For HfC (rock salt), which uniaxial strain along z gives a volume per atom of 12.53 Å³, within 0.02 Å³? Each run is a PBE calculation in the unnamed code. The set of possible settings is fixed. It consists of -3, -2.5, -2, -1.5, -1, -0.5, 0, +0.5, +1, +1.5, +2, +2.5 and +3 %.

The first run is at 0 %. It gives 12.58 Å³. Because stretching a crystal usually gives it more volume and the current value is too high, the next setting to try is −1 %. This yields 12.45 Å³. By a linear estimate the target lies near −0.38 %. The nearest setting available is −0.5 %. Result: 12.52 Å³. This lies within the tolerance. The search ends.